On the pressure required for a given maximum zone-centre phonon frequency without LO shift of GaN (zinc blende)

At what pressure does the maximum zone-centre phonon frequency without LO shift of GaN (zinc blende) reach 551.3 cm⁻¹, to within 2.0 cm⁻¹? This question is addressed here by calculations with PBEsol in VASP. The set of settings at which calculations were possible is limited to 0, 2, 4, 6 and 8 GPa.

The search begins at 0 GPa, where the value obtained is 534.4 cm⁻¹. A value that is too low at an extreme setting leaves only one direction open. Accordingly, 4 GPa was examined next, and it gave 550.4 cm⁻¹. This lies within the tolerance around the target of 551.3 cm⁻¹, and the search ends after two runs.